Finding the biaxial strain in the (110) plane that gives Sc2CuAgCl8 (P-4) the wanted volume per atom

Goal: find the biaxial strain in the (110) plane at which Sc2CuAgCl8 (P-4) has a volume per atom of 28.0 Å³, give or take 0.1 Å³. Method: PBEsol in VASP 6.6.1. The runs are limited to the following settings: 0, +1.5, +3 and +4.5 %.

The first calculation, at 0 %, gives 27.6 Å³. Stretching a crystal usually gives it more volume. Given that the value is too low, +3 % is the sensible next setting, and it gives 28.4 Å³. A straight line through the last two runs reaches the target at about +1.5 %. The nearest available setting is +1.5 %, which gives 28.0 Å³. That is within the tolerance, so the search stops here.